Calculations with TPSS in VASP were used to find, among 12 single layers, one whose ionisation energy is 5.6 eV, within 0.1 eV. One candidate was calculated at a time. Before these calculations, the structures were relaxed with PBE+D3(BJ). Earlier calculations have already provided the band gap of every candidate. These values are listed here:

```
candidate  band gap (eV)
CdMoTeO6            3.36
WSeS                1.70
AlCl3               5.87
Mg2SnBr6            2.98
MoS2                1.80
Bi2Se3              1.01
SnS2                1.67
WMoS4               1.81
MoSe2               1.57
MnBi2Te4            0.77
BiSbTeSe2           0.98
SnSeS               1.02
```

Among single layers, earlier results indicate that the ionisation energy is mostly higher where the band gap is larger. This served as a guide in the search.

1. For Bi2Se3, the first candidate, the ionisation energy came out as 6.0 eV.
2. Too high a result was obtained, and the next candidate, MnBi2Te4, was picked for its smaller band gap of 0.77 eV. Its result is 4.8 eV.
3. Too low a result was obtained, and the next candidate, BiSbTeSe2, was picked for its larger band gap of 0.98 eV. Its result is 5.6 eV.

This crystal is therefore the one that was looked for, and the search was ended there.